Which biaxial strain in the (0001) plane brings Al2O3 (R-3c) to the target minimum direct gap?

At which biaxial strain in the (0001) plane does the minimum direct gap of Al2O3 (R-3c) come to 7.449 eV, within 0.030 eV? We answer this with rSCAN calculations in VASP. The workflow supports runs at -2.25, -1.5, -0.75 and 0 % and at no other settings.

The first run, at −2.25 %, gives 7.660 eV.
A first run at the outermost setting gave a value that was too high. The only way to go from there is toward the other end, so we tried −1.5 % next and got 7.533 eV.
A straight line through the last two runs reaches the target at about −1.00 %. The nearest available setting is −0.75 %, which gives 7.398 eV.
No available setting meets the target. The neighbouring settings −1.5 % and −0.75 % bracket 7.449 eV, yet both miss the tolerance. Of the two, −0.75 % comes closest at 7.398 eV, and linear interpolation puts the target at about −1.03 %.

Here is a summary of all the runs above, listed in the order we ran them.

```
strain (%)  minimum direct gap (eV)
−2.25                         7.660
−1.5                          7.533
−0.75                         7.398
```